## Finding the pressure that gives LiLaTi2O6 (I-42m) the volume per atom we want

We now use Quantum ESPRESSO 7.5 and PBE to find out at what pressure the volume per atom of LiLaTi2O6 (I-42m) comes to 11.296 Å³, allowing a tolerance of 0.020 Å³. Each calculation has to use one of the settings listed here: 0, 1.5, 3 and 4.5 GPa.

Starting at 0 GPa, we obtain 11.512 Å³.

With the value currently too high, we can use the fact that pressure lowers the volume per atom. This points us to 3 GPa, which gives 11.304 Å³.

This lies within the tolerance, so the search is finished after two runs.